# Matching a wanted Debye temperature within a set of crystals that contain molybdenum

Which of 10 crystals that contain molybdenum has a Debye temperature of 822 K, within 20 K? The Debye temperature is calculated for one candidate at a time with PBEsol in the unnamed code.

Earlier calculations provide the mean nearest-neighbour distance for every candidate, as given in the following table.

```
candidate         mean nearest-neighbour distance (Å)
NbMo3N4 (P-6m2)                                  2.16
TaW3Mo (Fmm2)                                    2.72
Ti2MoCN2 (P3m1)                                  2.10
TiAl4Mo (Amm2)                                   2.66
WMoSi2Ge2 (Amm2)                                 2.62
TiMo2SiC4 (P3m1)                                 1.97
Ti2NbMoN2 (Imm2)                                 2.03
MoSiGe (F222)                                    2.58
NbMo3 (Fm-3m)                                    2.74
InMo3 (P4/mmm)                                   2.73
```

In earlier results for crystals that contain molybdenum, the mean nearest-neighbour distance and the Debye temperature mostly move in opposite directions, so that a larger mean nearest-neighbour distance tends to accompany a lower Debye temperature. This informs the choice of candidate.

NbMo3N4 is calculated first. Its Debye temperature is 781 K. The value lies below the target. Moving to a smaller mean nearest-neighbour distance, the next choice is Ti2MoCN2 (mean nearest-neighbour distance: 2.10 Å), with the result 819 K. With this result inside the tolerance, the crystal is identified and the search stops.